## CsSb2Se4 (P-1): the biaxial strain in the (001) plane that gives a chosen band gap

This search looks for the biaxial strain in the (001) plane that gives CsSb2Se4 (P-1) a band gap of 0.897 eV, within 0.005 eV. All runs use PBEsol in Quantum ESPRESSO 7.5. Calculations can be done for 0, +1, +2 and +3 % and for no other settings.

Starting point: 0 %. Result: 0.808 eV.

Run one was at an extreme setting. The value was below the target. Only one direction is left to search. +1 % was tried next. Result: 0.873 eV.

The last step went the right way but not far enough. The next run is at +2 %. It gives 0.896 eV.

This is close enough. The search is complete after three runs.